The task is to find the strain along [100] under uniaxial stress that brings the uniaxial stress of AlGa6As5P2 (Cm) to -0.47 GPa, within 0.08 GPa. Calculations with PBE in VASP answer it. At present the workflow accepts just the settings -1, -0.5, +0.5 and +1 %.

Our first run uses +1 % and returns 0.84 GPa. The current value is too high, and more stretching needs more tensile stress. The next run therefore uses +0.5 % and returns 0.42 GPa.

Drawing a straight line through the last two results, we expect the target at about -0.56 %. The closest setting we can use is -0.5 %, which gives -0.42 GPa. That meets the tolerance, and the search for -0.47 GPa ends here.